**Looking through crystals that contain antimony for the right estimated Vickers hardness**

Among 9 crystals that contain antimony, we looked for a crystal whose estimated Vickers hardness came to 2.22 GPa, to within 0.07 GPa, running SevenNet-l3i5 in SevenNet for one candidate at a time. From earlier calculations we already had the formation energy of each candidate, listed below.

\begin{tabular}{lr}
\hline
candidate & formation energy (eV/atom) \\
\hline
GaInSb2 (P3m1) & -0.114 \\
Al4SbAsP2 (Pmm2) & -0.448 \\
AlIn5Sb2As4 (Pmm2) & -0.223 \\
Al3SbAs2 (P3m1) & -0.360 \\
Al2Ga2InSb5 (C2) & -0.145 \\
In3SbAs2 (P3m1) & -0.178 \\
Al3SbAs2 (C222\_1) & -0.361 \\
Ga3SbAs2 (P3m1) & -0.257 \\
Al3Ga3SbAs5 (P3m1) & -0.359 \\
\hline
\end{tabular}

For crystals that contain antimony, earlier results suggested that when the formation energy was higher, the estimated Vickers hardness was mostly lower. That steered the choice. We picked Al4SbAsP2 to start with, and it came out at 4.75 GPa. That was too high, so the next crystal had a higher formation energy. It was GaInSb2, with −0.114 eV/atom, and it gave 2.18 GPa. So this crystal was the one, and the search ended.